This section determines the strain along [0001] under uniaxial stress that gives Cu2AgPt (R-3m) a mean nearest-neighbour distance of 2.6385 Å, within 0.0020 Å, from PET-OMAD-S calculations in UPET. The available settings are limited to -1.6, -0.8, 0, +0.8 and +1.6 %.

We start at 0 % and obtain 2.6511 Å.

So far the result is too high. From physics, stretching a crystal usually moves its atoms apart. This points to -0.8 %, and the run gives 2.6397 Å. The result meets the target of 2.6385 Å within the tolerance, so the search stops after two runs.